The goal here is to find the biaxial strain in the (0001) plane at which Al2Ni (CdI2 type) has a volume per atom of 13.831 Å³, within 0.020 Å³. We answer this with PBEsol, using VASP. You may choose only among 0, +0.5, +1 and +1.5 %, since no other settings can be run.

We start at +0.5 %. This gives 13.610 Å³. We know that stretching a crystal usually gives it more volume. With the current value too low, this points to +1 % as the next setting, which gives 13.716 Å³. A straight line through the last two runs reaches the target at about +1.54 %. The nearest available setting is +1.5 %, which gives 13.822 Å³. Since this is close enough to 13.831 Å³, the search is complete.